At what biaxial strain in the (0001) plane does SrCeO3 (P3m1) reach a minimum direct gap of 1.995 eV, to within 0.005 eV? Calculations with PBE in VASP 6.6.1 answer this. Only the settings -3, -2, -1 and 0 % are available for runs.

A first calculation at 0 % yields 1.907 eV. With the first run at the end of the available range and its result too low, the search can only move one way. Next is -1 %, which gives 1.952 eV.

On a straight line through the two most recent points, the target would be met at about -2.0 %. The closest available setting, -2 %, gives 1.994 eV. This meets the target of 1.995 eV within the tolerance, so no further runs are needed.